Strain along [001] under uniaxial stress needed to reach a target minimum direct gap for TiSnPb2O6 (P4mm)

Sought here is the strain along [001] under uniaxial stress that gives TiSnPb2O6 (P4mm) a minimum direct gap of 2.022 eV within 0.007 eV. The values come from PBEsol in VASP. Runs are possible only at -0.5, 0, +0.5 and +1 %.

The search begins at +0.5 %, with a result of 2.108 eV.

One point cannot show which way lowers the value, so a second run is made at +1 %: 2.154 eV.

From the last two results, a straight line suggests roughly -0.43 %. The nearest choice is -0.5 %, which gives 2.020 eV.

This falls within the tolerance, so the search for 2.022 eV ends with three runs.